Matching a required change in volume per atom among point defects in crystals that contain arsenic

Here the task is to find, among 12 point defects in crystals that contain arsenic, a crystal with a change in volume per atom of -0.52 %, within 0.08 %. The change in volume per atom is calculated in the unnamed code with r2SCAN, candidate by candidate. The distance to the site's neighbours of every candidate is known from previous calculations and is collected in the following table.

| candidate | crystal structure | defect | mean distance to neighbours (Å) |
|---|---|---|---|
| YAlAsP | Pmm2 | Te-doped, cell of 32 atoms | 2.88 |
| Mg2Si2AsP3 | C2 | Te-doped, cell of 64 atoms | 2.71 |
| Al3As2P | P3m1 | S-doped, cell of 24 atoms | 2.47 |
| AlIn5As6 | Cm | Mg-doped, cell of 48 atoms | 2.58 |
| Cu6PtAs | Fm-3m | Hg-doped, cell of 32 atoms | 2.67 |
| GaIn3BiAs3 | Amm2 | S-doped, cell of 32 atoms | 2.69 |
| In4SbAs2P | P3m1 | Sn-doped, cell of 32 atoms | 2.75 |
| In2AsP | P-4m2 | S-doped, cell of 32 atoms | 2.65 |
| Al4Ga4As3P5 | Cm | Si-doped, cell of 32 atoms | 2.40 |
| ScIrAs | P-62m | 16.7% S | 2.62 |
| BeSnAs2 | I-42d | 10% In | 2.62 |
| Fe2As | P4/nmm | Pt-doped, cell of 24 atoms | 2.66 |

For point defects in crystals that contain arsenic, previous results indicate that the change in volume per atom is mostly larger where the distance to the site's neighbours is larger. The search uses this to select candidates.

The search starts with Te-doped YAlAsP, which gives 1.75 %. Since the value is too high, ScIrAs with 16.7% S is chosen next for its smaller distance to the site's neighbours of 2.62 Å. It yields 0.17 %. A straight line through the last two results suggests a distance to the site's neighbours near 2.51 Å. S-doped Al3As2P, at 2.47 Å, is the nearest remaining candidate and yields -0.46 %. This crystal meets the target, and the search ends after three runs.